**Biaxial strain in the (001) plane as a control on the mean nearest-neighbour distance of GaAs (zinc blende)**

The task was to find the biaxial strain in the (001) plane that brought the mean nearest-neighbour distance of GaAs (zinc blende) to 2.4833 Å, within 0.0010 Å. Calculations were done with PBE in GPAW 26.7.0. Runs were possible only at -2.4, -1.6, -0.8 and 0 %.

We started at 0 %, which gave 2.4976 Å.

The value was too high. Since stretching a crystal usually moves its atoms apart, the next run used −1.6 %, which gave 2.4827 Å.

That result lay close enough to the target of 2.4833 Å, so no further runs were made.